This search covers 16 crystals that contain tungsten, and the aim is an effective electron mass of 2.980 mₑ within 0.100 mₑ. Candidates are calculated one by one with PBEsol in VASP.

From earlier calculations, the band gaps of the candidates are as follows.

| candidate | structure | band gap (eV) |
|---|---|---|
| BaW2S6 | C2/m | 0.56 |
| CaMgW2S8 | I-4 | 0.35 |
| Ba2ZnWO6 | Fm-3m | 2.94 |
| ZnWPb2O6 | Fm-3m | 2.58 |
| WSO6 | P42_12 | 0.56 |
| Ag4WMoO8 | F-43m | 1.63 |
| ZrAg2WO6 | R-3 | 1.33 |
| Sr2MgWO6 | I4/m | 3.02 |
| WSi3Pb3O12 | R3 | 3.74 |
| HfW2SnO10 | Pm | 1.64 |
| Mg6WSO12 | R-3 | 2.96 |
| WSnH2O6 | R-3 | 2.20 |
| ZrWO5 | Pmn2_1 | 1.03 |
| BeWO4 | F-43m | 4.63 |
| AlIn5WO12 | P1 | 2.26 |
| Na2WSnO6 | R-3 | 2.86 |

The choice draws on earlier results for crystals that contain tungsten: those with a larger band gap mostly show a larger effective electron mass.

The search opens with ZnWPb2O6, which gives 1.365 mₑ. This is too low, so a crystal with a larger band gap is next: BeWO4, with 4.63 eV. It gives 2.925 mₑ. Its value matches the target of 2.980 mₑ within the tolerance, so the search ends here.